Strain along [11-20] under uniaxial stress needed for La4Zr2HfO12 (R-3) to reach a target volume per atom

At which strain along [11-20] under uniaxial stress does the volume per atom of La4Zr2HfO12 (R-3) come to 13.394 Å³, within 0.007 Å³? PBEsol calculations in VASP 6.6.1 were used to find out. Runs were restricted to -1, 0, +1 and +2 %.

At 0 %, the initial run yielded 13.432 Å³. Because stretching a crystal usually gives it more volume, and because the value so far was too high, the search continued with -1 %. This run gave 13.390 Å³. This satisfied the target value, 13.394 Å³, within the tolerance. The search was stopped after two runs.